Which of the crystals of space group C2/m that contain tungsten reaches the wanted density of states near the Fermi level?

This page follows a search among 9 crystals of space group C2/m that contain tungsten for a density of states near the Fermi level of 0.35 states/eV per atom, within 0.01 states/eV per atom. Each candidate gets its own r2SCAN calculation in GPAW 26.7.0. We start from the mean atomic mass, already known for all candidates:

```
candidate  mean atomic mass (u)
VWSi4                     57.85
Ta3W2C5                   97.06
Pd2W3Si4                  97.41
TiW3                     149.85
NbWSi4                    64.85
W2MoSi6                   70.24
NbW6                     170.85
WMo5                     110.60
W2Mo3                    131.11
```

Among crystals of space group C2/m that contain tungsten, a higher mean atomic mass mostly goes with a higher density of states near the Fermi level, according to earlier results. This guides which candidate we try. The first candidate is WMo5, and its density of states near the Fermi level comes out as 0.53 states/eV per atom. The result is too high. Next comes W2MoSi6, whose mean atomic mass is lower at 70.24 u, and it yields 0.07 states/eV per atom. Fitting a straight line to the last two results gives about 94.81 u for the mean atomic mass. The closest candidate left is Ta3W2C5 (97.06 u), which yields 0.34 states/eV per atom. This crystal matches the target of 0.35 states/eV per atom, and the search ends.